**Finding the biaxial strain in the (010) plane at which TiSiO4 (C2) has a given minimum direct gap**

The task is to find the biaxial strain in the (010) plane at which TiSiO4 (C2) has a minimum direct gap of 3.549 eV. A deviation of 0.005 eV is allowed. Each run is a calculation with PBEsol, done in Quantum ESPRESSO. Only the following settings can be computed: -1, 0, +1 and +2 %.

The first setting is 0 %. The value there is 3.517 eV.

The value is below the target. We do not yet know the direction. A second run at +1 % gives 3.479 eV.

The last two runs define a straight line. On it, the target lies at roughly -0.8 %. The closest setting we can use is -1 %, which gives 3.551 eV.

This value is close enough to the target of 3.549 eV. The search stops here.

The table below lists all runs described above, in the order in which they were made.

```json
[
  {"strain (%)": 0, "minimum direct gap (eV)": 3.517},
  {"strain (%)": 1, "minimum direct gap (eV)": 3.479},
  {"strain (%)": -1, "minimum direct gap (eV)": 3.551}
]
```